The aim is to find, among 12 crystals that contain germanium, one whose band gap is 5.101 eV within 0.200 eV. Candidates are done one at a time, with mBEEF in VASP. Earlier calculations provide the formation energy of every candidate. The table shows them.

| candidate | structure | formation energy (eV/atom) |
|---|---|---|
| AlNi4Ge3 | Im-3m | -0.29 |
| Be2GeSnAs4 | I-4 | -0.26 |
| SiGeO4 | I-4 | -2.49 |
| PdGe | Pnma | -0.58 |
| Ga2GeS | I-42d | -0.31 |
| ZnGeP2 | I-42d | -0.25 |
| GeBi2Te2Se2 | R-3m | 0.08 |
| Si2Ge3SnN8 | Pm | -0.42 |
| Ge3Sn | P-4m2 | 0.06 |
| GaNi4Ge3 | Im-3m | -0.21 |
| TiGeO4 | I-4m2 | -2.56 |
| HfGeO4 | I4_1/amd | -2.85 |

For crystals that contain germanium, earlier results link formation energy and band gap. A higher formation energy usually comes with a smaller band gap. The next candidate is chosen on this basis. The first candidate is Ge3Sn. Its band gap comes out at 0.000 eV. The value is too low. So the next pick is HfGeO4, whose formation energy is lower, at -2.85 eV/atom. It gives 5.077 eV. Its value meets the target of 5.101 eV. This is the crystal that was looked for.